## Tuning the volume per atom of Ge (diamond) through the share of Ge replaced by Sn

The aim of this part of the work was to locate the share of Ge replaced by Sn for which the volume per atom of Ge (diamond) equals 23.2 Å³ within a tolerance of 0.6 Å³. The calculations were carried out with PBEsol in VASP 6.6.1. Since runs are possible only at 0, 37.5, 50, 87.5 and 100 %, the answer is restricted to these values.

The first calculation, at 100 %, gives 34.9 Å³. With the first run at the edge of the range giving too high a value, the search could continue in one direction only, and the run at 50 % then gave 28.6 Å³. From a linear estimate through the previous two runs, the target should lie at about 7 %. The closest setting that can be used is 0 %, and it gives 22.8 Å³. The result is thus within the tolerance, and the search concluded after three runs in total.